# Finding the biaxial strain in the (0001) plane that gives LiCoO2 (R-3m) the wanted volume per atom

We look for the biaxial strain in the (0001) plane that gives LiCoO2 (R-3m) a volume per atom of 8.316 Å³, within 0.020 Å³. Each run is a PBE calculation in VASP. The available settings are 0, +1, +2 and +3 %. No other values can be used.

At 0 %, the first run gives 8.199 Å³. With +1 % we get 8.314 Å³. We chose this setting because the last value was too low and stretching a crystal usually gives it more volume. This lies within the tolerance. The search took two runs.